The question is at which biaxial strain in the (0001) plane the strain normal to the plane of SiGe (P-6m2) reaches 0.8 %, within 0.1 %. It is answered by calculations with Tersoff in LAMMPS 22 Jul 2025. At settings other than -1.6, -0.8, +0.8 and +1.6 %, no runs could be done.

The calculation at +1.6 % serves as a starting point and gives -0.7 %. The current result is too low, and a crystal that is stretched in a plane usually gets thinner across it. This fixes the side on which the next setting is chosen. At -0.8 % the calculation gives 0.4 %.

A straight line fitted through the two latest points meets the target near -1.67 %. The closest setting available, -1.6 %, yields 0.8 %. Since this value satisfies the tolerance, the search terminates after three runs.